Searching crystals that contain zinc for a target minimum direct gap

We search 11 crystals that contain zinc for one with a minimum direct gap of 1.765 eV, within 0.060 eV. Each candidate is calculated in turn with revPBE in GPAW 26.7.0. We took the structures as relaxed with PBE and did not relax them again. Each candidate's mean atomic mass is available in advance, as listed below.

| candidate | structure | mean atomic mass (u) |
|---|---|---|
| ZnSiO3 | Ibam | 28.3 |
| Y2ZnSe4 | spinel | 79.9 |
| Mg3Zn2CdS6 | P3m1 | 42.4 |
| ZnGa4HgS8 | C2 | 57.2 |
| MgZn2CdO4 | Amm2 | 41.4 |
| Zn3CdSe2S2 | P3m1 | 66.3 |
| MgZn2O3 | P6_3mc | 33.8 |
| MgZnCd2Te4 | I-4 | 103.1 |
| ZnPbSeS | Pmm2 | 95.9 |
| Zn2Be2SeS3 | P3m1 | 40.5 |
| ZnGeN2 | Pna2_1 | 41.5 |

Among crystals that contain zinc, a higher mean atomic mass has in earlier results mostly gone with a smaller minimum direct gap, and we use this to pick the next candidate. We start with Mg3Zn2CdS6, which gives 2.026 eV. We need a lower value, so we choose ZnGa4HgS8 with its higher mean atomic mass of 57.2 u. It gives 1.725 eV. The search ends here, since this crystal is the one sought.